Which of 11 crystals that contain indium has a formation energy of -0.196 eV/atom, within 0.010 eV/atom? Candidates are calculated one by one, using PET-OMAD-S in UPET 0.3.1. The volume per atom of each candidate is known from earlier calculations and is listed below.

```
candidate           volume per atom (Å³)
LiIn (Fd-3m)                      19.470
Al2In2SbAs3 (Fmm2)                26.874
GaInAs2 (P3m1)                    25.497
AlGa2In3As3P3 (Cm)                24.074
In7SbAs6 (R3m)                    29.121
InBN2 (I-42d)                      9.550
AlIn3SbP3 (Pmm2)                  26.125
AlGa3In2Sb6 (P31m)                30.568
In3SbP2 (P3m1)                    28.220
GaInS2 (Pmn2_1)                   21.351
GaIn7N8 (P3m1)                    15.018
```

For crystals that contain indium, previous results indicate that the formation energy is mostly higher where the volume per atom is larger. The choice of the next candidate follows this trend. LiIn was calculated first and gives -0.307 eV/atom. Next comes GaInAs2, chosen for its larger volume per atom of 25.497 Å³ because the last result was too low, and it yields -0.225 eV/atom. The last two results, joined by a straight line, point to a volume per atom of about 27.628 Å³. In3SbP2, with 28.220 Å³, is the closest remaining candidate and gives -0.114 eV/atom. From the last two results, a linear estimate puts the target at a volume per atom of roughly 26.208 Å³. Among those left, AlIn3SbP3 is nearest with 26.125 Å³. It yielded -0.202 eV/atom. That matches the target of -0.196 eV/atom, so this is the crystal being looked for.